Sought: a crystal, out of 11 crystals of three elements, whose refractive index is within 0.030 of 1.761. Method: PBE. Program: VASP 6.6.1. One candidate per run. Earlier calculations give the following values of the band gap for the candidates.

| candidate | structure | band gap (eV) |
|---|---|---|
| Na5Li3O4 | P-43m | 2.61 |
| Ca3MgF8 | Immm | 6.63 |
| KBiO3 | R-3 | 1.19 |
| CaCO3 | Ama2 | 4.59 |
| Mg2TeSe | P-4m2 | 1.94 |
| CaMgF4 | I4_1md | 6.56 |
| LiNO3 | R-3c | 3.00 |
| Mg4PdO6 | R-3c | 1.97 |
| CsCaF3 | cubic perovskite | 6.89 |
| LiAgCl2 | P4/mmm | 1.36 |
| Si3CO8 | C2 | 5.77 |

Earlier results for crystals of three elements show that those with a larger band gap mostly have a lower refractive index. This guides the choice of candidates.

Run 1: CaCO3, refractive index 1.650.

Since the result falls short of the target, the search turns to LiNO3, whose band gap is smaller, at 3.00 eV. Its result is 1.613.

The result for LiNO3 moved away from the target, against the rule of thumb. The band gap is therefore not all that counts. The search continues. Since the result falls short of the target, the search turns to Mg2TeSe, whose band gap is smaller, at 1.94 eV. Its result is 2.268.

By a linear estimate, the target corresponds to a band gap of roughly 2.76 eV. Of those left, Na5Li3O4, at 2.61 eV, is the closest and yields 1.757.

With a deviation from 1.761 inside the tolerance, this crystal is the one sought.